Using LDA in the unnamed code, we search for the share of C replaced by Ge that gives SiC (wurtzite) a lattice parameter c of 5.8931 Å, within 0.0700 Å. Calculations were possible only at 0, 50, 75 and 100 %.

Our first run is at 0 %, and it comes out at 5.0159 Å. Because the starting setting was already at the edge of the range, a result that is too low leaves the search with only one direction to move in. Trying 75 % next gives 6.1306 Å.

The straight line through the last two points meets the target at roughly 59 %. At 50 %, the closest available setting, the result is 5.8840 Å. With this result inside the tolerance, we can stop the search.

The runs discussed so far are summarised below in the order in which they were performed.

```
share replaced (%)   c (Å)
0                   5.0159
75                  6.1306
50                  5.8840
```